Target: a minimum direct gap of 1.38 eV (tolerance 0.01 eV) for ZrS2 (CdI2 type), adjusted through the number of layers. Method: LDA, CP2K. The computed settings are restricted to 1, 2, 3 and 5 layers.

Starting at 3 layers, the calculation gives 1.50 eV. The value is too high. To determine the direction of change, a second run at 2 layers was made, which gives 1.51 eV. Since the last step increased the deviation from the target, 5 layers, on the other side, was tried next. It yields 1.39 eV. The deviation from the target of 1.38 eV is within the tolerance, and the search ends after three runs.